Picking a crystal by bulk modulus from crystals of space group R-3m

Aim: find which of 14 crystals of space group R-3m reaches a bulk modulus of 226.05 GPa, give or take 10.00 GPa. Method r2SCAN, program VASP, one crystal at a time. I collect the mean nearest-neighbour distance of each candidate from earlier calculations in the table below.

```
candidate  mean nearest-neighbour distance (Å)
LaTlS2                                    3.00
Ir                                        2.71
Y3GaN4                                    2.35
YTlSe2                                    2.99
LaTlTe2                                   3.31
ZrTaC2                                    2.27
NiO                                       2.08
InAgO2                                    2.11
NbPt                                      2.84
ScTlSe2                                   2.87
CdSnAs2                                   2.83
MgCd                                      3.04
LaTlSe2                                   3.11
AgInTe2                                   3.00
```

For crystals of space group R-3m, earlier results suggest that the bulk modulus is mostly lower where the mean nearest-neighbour distance is larger. I pick candidates on that basis.

1. I begin with Y3GaN4 and get 176.32 GPa.
2. Too low. I switch to a smaller mean nearest-neighbour distance, choosing InAgO2 at 2.11 Å: 126.68 GPa.
3. For InAgO2 the value went the wrong way despite its mean nearest-neighbour distance, so the rule of thumb does not hold every time. The search continues. Since the value is too low, I pick NiO, whose mean nearest-neighbour distance is smaller at 2.08 Å. Result: 218.64 GPa.

It matches 226.05 GPa within the tolerance, so this is the crystal I wanted.